# Control of the band gap of BN (zinc blende) by thickness of a film with (110) faces

At which thickness of a film with (110) faces does the band gap of BN (zinc blende) reach 2.289 eV, within 0.030 eV? We answer this with RPBE calculations in GPAW. Before these calculations, each structure was relaxed with PBE. The accessible settings are restricted to 3.8, 6.4, 9 and 11.5 Å.

A first calculation at 9 Å yields 2.352 eV. This is too high, and one run does not show the direction, so a second run follows at 3.8 Å. It gives 0.532 eV. Bracketed by 3.8 Å and 9 Å, the target calls for a run at 6.4 Å, which yields 2.273 eV. With 2.273 eV, the run at 6.4 Å meets the target. The search took three runs.